The aim is to find the share of In replaced by Al at which the maximum gap near the Fermi level of InSe (R3m) reaches 1.334 eV, within 0.020 eV. Calculations with HSE06+D3 in VASP 6.6.1 answer this. Calculations could be carried out at 0, 7.14, 12.5 and 25 % and at no other settings.

The starting point is 0 %. It gives 1.213 eV. Since the first setting lies at one end of the range, a result that is too low leaves only one side open. The search moves to 7.14 %. This run gives 1.329 eV. This is close enough to the target value of 1.334 eV. The search therefore ends.